## Screening crystals of four elements for a given density

The question is which of 8 crystals of four elements reaches a density of 4.6 g/cm³, with a tolerance of 0.1 g/cm³. PBEsol calculations in GPAW test one candidate at a time.

The table gives the mean atomic mass, already known, for every candidate.

```
candidate	mean atomic mass (u)
TiNb2NiCu6 (P4mm)	67.36
Sc2AlInN4 (Imma)	35.97
Cr2FeRuN (P4/mmm)	54.98
LiAg3Pt2H4 (C2)	72.47
ZrCuWO6 (P4_2nm)	48.29
Y3InPN3 (P4/mmm)	56.82
MgVSbO6 (Cm)	32.56
GaBSbAs (P3m1)	69.30
```

Earlier results for crystals of four elements link mean atomic mass and density: where the mean atomic mass is higher, the density is mostly higher. This rule guides the search. Calculated first, Y3InPN3 gives a density of 5.9 g/cm³. Too high, so the search moves to a lower mean atomic mass. Cr2FeRuN, at 54.98 u, gives 8.7 g/cm³. With Cr2FeRuN, the result moves away from the target despite its mean atomic mass. The rule of thumb is only a guide, and the search continues. Since the value is too high, MgVSbO6 follows, with its lower mean atomic mass of 32.56 u. The result is 4.6 g/cm³. The answer is MgVSbO6, with 4.6 g/cm³, after three runs.